### Tuning the mean nearest-neighbour distance of SrC2 (I4/mmm) by means of the biaxial strain in the (100) plane

This workflow searches for the biaxial strain in the (100) plane that brings the mean nearest-neighbour distance of SrC2 (I4/mmm) to 1.759 Å (tolerance 0.001 Å). Each run is an r2SCAN calculation in GPAW. The permitted settings are fixed at -0.5, 0, +0.5 and +1 %, and no other values can be requested.

Starting at 0 % gives a value of 1.761 Å. At this point the result is too high. It is known that stretching a crystal usually moves its atoms apart, so the search moves to -0.5 %, obtaining 1.755 Å. The workflow reports no suitable setting. The target, 1.759 Å, falls between the results of the adjacent settings -0.5 % and 0 %, and neither is within the tolerance. 0 % is the closer, giving 1.761 Å. A linear estimate puts the crossing at about -0.17 %.